At which number of layers does the band gap of SnSe (Pnma) reach 0.664 eV, to within 0.010 eV? Calculations with rev-vdW-DF2 in VASP are used to find out. Only the settings 1, 2, 3 and 4 layers are available for calculation.

A first calculation at 2 layers yields 0.794 eV. This is above the target. With only one result, the direction is not yet known, so a second run at 3 layers is needed. It yields 0.734 eV. The last step went the right way but not far enough, so the next run is at 4 layers, further on. It gives 0.667 eV. The value lies inside the tolerance, so the search finishes with three runs.

The table below lists every run described above, in the order in which it was carried out.

```
layers	band gap (eV)
2	0.794
3	0.734
4	0.667
```